The search covers 11 crystals of space group P-1, with a target volume per atom of 9.6 Å³ and a tolerance of 0.6 Å³. The volume per atom of one candidate at a time is calculated with PBE in VASP.

For every candidate, the mean atomic mass is known in advance, as listed here.

| candidate | mean atomic mass (u) |
|---|---|
| Mn3PdSb12 | 108.3 |
| FeRe3As10 | 97.4 |
| Nb4AgBiO12 | 48.9 |
| Al2SiO5 | 20.3 |
| HfSiGePbO8 | 51.2 |
| Rb4SnO4 | 58.3 |
| RbSb2S4 | 65.3 |
| K4SnO4 | 37.7 |
| HfSiSn2O8 | 47.7 |
| Na4SnO4 | 30.5 |
| ZrGe2SnO8 | 40.3 |

The choice of candidates follows a trend seen in earlier results for crystals of space group P-1, where a higher mean atomic mass mostly goes with a larger volume per atom. The first candidate is RbSb2S4, with a calculated volume per atom of 29.9 Å³. With the result too high, the search turns to a lower mean atomic mass. Al2SiO5, with 20.3 u, gives 9.5 Å³. This matches the target within the tolerance, so this crystal is the one sought.